For MoP (CsCl type), the biaxial strain in the plane normal to [001] is sought at which the volume per atom equals 13.1 Å³ within a tolerance of 0.1 Å³. The calculations are done with PBE in the unnamed plane-wave code. The settings for which runs can be made are limited to -2.17, -0.8, -0.25, 0 and +1.17 %. Values between or beyond these cannot be calculated.

Starting at 0 %, the calculation gives 13.6 Å³. The result so far is too high, and since stretching a crystal usually gives it more volume, the setting -0.25 % is the appropriate next step. It gives 13.5 Å³. Taking the last two runs and assuming a straight line, the target is expected near -1.25 %. The nearest possible setting is -0.8 %, and it gives 13.4 Å³. A linear estimate from the last two results places the target at about -2.45 %. The closest setting available, -2.17 %, gives 13.1 Å³. This result is acceptable within the tolerance, which ends the search.